Our task is to find the biaxial strain in the (100) plane for which the volume per atom of ZrSnPb2O6 (Amm2) comes to 13.807 Å³, allowing a deviation of 0.020 Å³. The calculations are done with PBEsol in VASP 6.6.1. The available settings are -2.25, -1.5, -0.75 and 0 %. Any answer therefore has to be one of these values.

A first run at 0 % returns 14.066 Å³.

The result so far is too high. Since stretching a crystal usually gives it more volume, the next setting should lie on the side that corrects this, so we ran −1.5 %, which gave 13.793 Å³. That is close enough to the target of 13.807 Å³, and no further runs were needed. In total the search took two runs.